# Finding the biaxial strain in the (100) plane that gives Cd8Te6SeS (Pmm2) a chosen volume per atom

At which biaxial strain in the (100) plane does the volume per atom of Cd8Te6SeS (Pmm2) come to 32.291 Å³, within 0.030 Å³? Calculations with PET-OMAD-S in UPET answer this. Runs are available only at the following settings: -1, -0.5, 0, +0.5 and +1 %.

The search starts at 0 %, which gives 32.106 Å³.

So far the result is too low. It is known that stretching a crystal usually gives it more volume, which points the search toward +1 %. That run gives 32.448 Å³.

A linear estimate from the last two runs points to about +0.54 %. The run is made at +0.5 %, the nearest available setting, and yields 32.271 Å³.

That is within the tolerance, so the search ends here.